Of 13 crystals of space group Pm, which reaches a minimum direct gap of 0.373 eV (tolerance 0.020 eV)? Each candidate is calculated in turn with PBE+D3(BJ) in GPAW 26.7.0. Candidates and their formation energy from prior calculations:

| candidate | formation energy (eV/atom) |
|---|---|
| W4Se7S | -0.61 |
| ZrTiS6 | -1.26 |
| GaIn3Se3S | -0.52 |
| Ga2In2TeSe3 | -0.44 |
| Bi3SbTe3Se3 | -0.26 |
| Sb2As2Te5Se | -0.07 |
| Bi2SeS2 | -0.44 |
| Bi3SbTe5Se | -0.21 |
| Bi2Sb2TeSe4S | -0.32 |
| Zr4SeS7 | -1.64 |
| PtSn3Se3S5 | -0.46 |
| ScSb3Te5Se | -0.43 |
| In4TeSe2S | -0.45 |

The choice of candidate relies on earlier results for crystals of space group Pm, in which a higher formation energy mostly came with a smaller minimum direct gap. Run 1: W4Se7S. Result 1.083 eV. A higher formation energy should lower the result. Candidate Sb2As2Te5Se (-0.07 eV/atom) gives 0.267 eV. The last two results, joined by a straight line, place the target near a formation energy of -0.14 eV/atom. Of the remaining candidates, Bi3SbTe5Se (-0.21 eV/atom) is closest. Result 0.234 eV. Contrary to the expected trend, Bi3SbTe5Se ends up further from the target. The formation energy does not account for everything. Since the value is below the target, PtSn3Se3S5 follows, with its lower formation energy of -0.46 eV/atom. It gives 0.697 eV. A straight line through the last two results puts the target at a formation energy of about -0.29 eV/atom. Nearest among those left: Bi3SbTe3Se3 (-0.26 eV/atom), giving 0.331 eV. From a linear estimate the target lies at a formation energy of about -0.28 eV/atom. Bi2Sb2TeSe4S, with -0.32 eV/atom, comes nearest of those left and gives 0.370 eV. The target was 0.373 eV, and this crystal meets it. Search stopped after six runs.